We want a density of 6.02 g/cm³ for BaCu2O2 (I4_1/amd), within 0.01 g/cm³. The setting to change is the biaxial strain in the (100) plane. All runs are CHGNet 0.3.0 calculations in the chgnet package. The available settings are -4.5, -3, -1.5 and 0 %. Runs at any other setting are not possible.

At -4.5 %, the first run gives 6.07 g/cm³.

So far the result is too high. Because stretching a crystal usually lowers its density, the next setting is -3 %. It gives 6.02 g/cm³.

The value matches 6.02 g/cm³ within the tolerance, and no further run is needed.